Screening crystals that contain platinum for a target density

The aim was to identify, among 12 crystals that contain platinum, a crystal whose density is 11.69 g/cm³ to within 0.30 g/cm³, with each candidate calculated in turn by PBEsol in VASP 6.6.1. Each candidate's mean atomic mass, known in advance, is listed below.

| candidate | mean atomic mass (u) |
|---|---|
| Al2CoPt (P2_1) | 77.0 |
| Fe2Co3Pt3 (R-3m) | 109.2 |
| V3PtSi4 (Pm) | 57.5 |
| CoNi2PtB2 (Fmm2) | 65.5 |
| Al2PtIr (P4/mmm) | 110.3 |
| Pt4SiGe (P-6m2) | 146.8 |
| Fe3Pt2Re3 (Amm2) | 139.5 |
| CuPt7 (Fm-3m) | 178.6 |
| MnNi9Pt2 (P-3m1) | 81.1 |
| Ti2CuPt (P4mm) | 88.6 |
| Li2PtSb (F-43m) | 82.7 |
| Fe2CoNi2Pt3 (Pmm2) | 109.2 |

Since earlier results for crystals that contain platinum show that a higher mean atomic mass mostly goes with a higher density, the candidates are chosen with this in mind. The first candidate is Fe2Co3Pt3, with a calculated density of 14.34 g/cm³. Being too high, this led us to a candidate with a lower mean atomic mass, namely MnNi9Pt2 (81.1 u), for which the calculation gives 11.80 g/cm³. With this result, the search has found the crystal it was looking for, after two runs.